**Which biaxial strain in the (0001) plane brings HgCdTe2 (P3m1) to the wanted strain normal to the plane?**

Our target is a strain normal to the plane of −0.8 % for HgCdTe2 (P3m1), within 0.2 %. We vary the biaxial strain in the (0001) plane and calculate each setting with LDA in CP2K. We restrict the search to -2, -1, +1 and +2 %, since the setup allows runs at these settings only.

The first result is 0.8 %, at −1 %.

The result so far is too high. Since a crystal that is stretched in a plane usually gets thinner across it, the search moves to +1 %, which gives −0.8 %.

This is within the tolerance, so the search ends.